**Setting the volume per atom of MgZnSeS (P3m1) by share of Mg replaced by Sn**

Which share of Mg replaced by Sn gives MgZnSeS (P3m1) a volume per atom of 26.26 Å³? A deviation of up to 0.30 Å³ is accepted. The volume per atom is calculated with PET-OMat-S in UPET. The available settings are 0, 33.3, 66.7 and 100 %. No others can be computed.

Start at 100 %. This gives 29.27 Å³. The result is too high, and the first run sat at the edge of the range. So only one direction is left. Running 66.7 % gives 26.15 Å³. The target is 26.26 Å³, and this result lies within the tolerance. We stop here.